# In2CuSnO6 (P-6m2): in-plane stress as controlled by biaxial strain in the (0001) plane

Target: an in-plane stress of -2.24 GPa ± 0.20 GPa for In2CuSnO6 (P-6m2). The setting varied is biaxial strain in the (0001) plane, and each run is a CHGNet 0.3.0 calculation in the chgnet package. The available settings are limited to -1, -0.5, +0.5 and +1 %.

A first calculation at +0.5 % returns 0.99 GPa. It is known that more stretching needs more tensile stress. As the value at this point was too high, -0.5 % was chosen next and returned -1.19 GPa. Drawing a straight line through the last two results puts the target near -0.98 %. At -1 %, the nearest setting available, the value is -2.34 GPa. That lies close enough to -2.24 GPa, and the search stops after three runs.

The table below lists every run described above, in the order in which they were carried out.

```
strain (%),in-plane stress (GPa)
0.5,0.99
-0.5,-1.19
-1,-2.34
```